At which pressure does the mean nearest-neighbour distance of ZrNbGe2O8 (P-4m2) reach 1.965 Å, within 0.001 Å? Calculations with SevenNet-l3i5 in SevenNet answer this. Calculations are available only at the following settings: 0, 1.5, 3, 4.5 and 6 GPa.

We start at 0 GPa and obtain 1.969 Å.

The value so far is too high. Since pressure usually brings the atoms closer together, the next setting should lie on the side this indicates, so we try 3 GPa. It gives 1.965 Å.

That is close enough to 1.965 Å, and the search stops after two runs.